We screen 10 crystals of four elements for a maximum zone-centre phonon frequency without LO shift of 280.34 cm⁻¹, with a tolerance of 20.00 cm⁻¹. Each calculation uses MACE-MPA-0 in MACE and treats a single candidate.

The following table lists the mean nearest-neighbour distance of every candidate from earlier calculations.

```
candidate,structure,mean nearest-neighbour distance (Å)
Nb2Co2SiGe,P-4m2,2.468
Sc4In2BN7,Imm2,2.087
In3AsPN,P3m1,2.394
Sr2ScNbO6,I4/m,2.150
YInB2N4,Cm,1.694
Ni5PtSi4Ge2,Pm,2.369
SrNbAl2O6,P4/mmm,1.989
Ca2ZrSnO6,Fm-3m,2.217
Ce2CdPt2Pb,Cm,2.852
ScZn3InO6,R3m,2.019
```

Previous results on crystals of four elements indicate that the maximum zone-centre phonon frequency without LO shift is mostly lower where the mean nearest-neighbour distance is larger. The search relies on this trend.

The search begins with Ni5PtSi4Ge2. Its maximum zone-centre phonon frequency without LO shift is 365.84 cm⁻¹.

This exceeds the target. The next candidate has a larger mean nearest-neighbour distance. We choose Nb2Co2SiGe, with 2.468 Å, which yields 288.73 cm⁻¹.

With this result inside the tolerance, the search identifies this crystal and stops.